This entry records the search for the strain along [010] under uniaxial stress at which the volume per atom of Cd4TeSe2S (Pmm2) reaches 28.864 Å³, within 0.020 Å³. Each run is a PBEsol calculation performed in VASP. Calculations are available only at the following settings: -2, -1, 0, +1 and +2 %.

The search begins at 0 %, where the result is 28.727 Å³. So far the result is too low. It is known that stretching a crystal usually gives it more volume. The search therefore moves to +1 %, which yields 28.801 Å³. From the last two runs, a linear estimate puts the target at about +1.9 %. Of the settings available, +2 % lies closest, and there the result is 28.868 Å³. The result is within the tolerance, so no further run is needed. In total, three runs were made.